At which pressure does Si3GeO8 (P-4m2) have a lattice parameter a of 5.286 Å? A deviation of up to 0.005 Å is accepted. The search uses SevenNet-0 calculations run in SevenNet. Only the settings 0, 3, 6 and 9 GPa are available for runs.

At 0 GPa, the first run gives 5.356 Å.

The current value is too high. It is known that pressure usually shortens the lattice parameters. The next setting is chosen on that basis. The run uses 6 GPa. It gives 5.283 Å.

The condition is fulfilled. No further runs are needed.

An exact 5.286 Å would follow at roughly 5.75 GPa, by interpolation between runs.